Here the question is which of 11 films that contain zirconium gives a density of states near the Fermi level of 1.29 states/eV per atom. A deviation of 0.04 states/eV per atom is allowed. The density of states near the Fermi level is calculated candidate by candidate, using PBE in SIESTA.

The mean nearest-neighbour distance of every candidate is known from earlier calculations. Here they are.

```
candidate        crystal structure                     film  mean nearest-neighbour distance (Å)
Zr2ZnPd(110)                     –  10 Å, Pd at the surface                                 2.86
Zr3Hf(0001)               P6_3/mmc                    5.1 Å                                 2.93
Zr2TiN3(001)                I4/mmm                   13.5 Å                                 2.18
Zr3PbSb2(001)                    –   8 Å, Pb at the surface                                 2.93
ZrN(10-10)               NiAs type                    8.2 Å                                 2.25
ZrHf(10-10)                   R-3m                    6.3 Å                                 3.01
ZrHfN2(110)                 P4/mmm                    9.1 Å                                 2.22
ZrCo2Si2(100)               I4/mmm                    5.6 Å                                 2.35
Zr4Zn2PdPt(110)                  –  10 Å, Pt at the surface                                 2.83
ZrPtGe2(100)                Pmn2_1                    8.2 Å                                 2.63
ZrSb(001)                        –   8 Å, Sb at the surface                                 2.91
```

Earlier results cover films that contain zirconium. In them, the density of states near the Fermi level is mostly higher where the mean nearest-neighbour distance is larger. This helps decide which candidate to try.

1. Start with Zr2TiN3(001). The calculation gives 0.36 states/eV per atom.
2. The value is too low. The next crystal, Zr2ZnPd(110), has a larger mean nearest-neighbour distance: 2.86 Å. It gives 1.25 states/eV per atom.

This crystal meets the target of 1.29 states/eV per atom. The search is complete.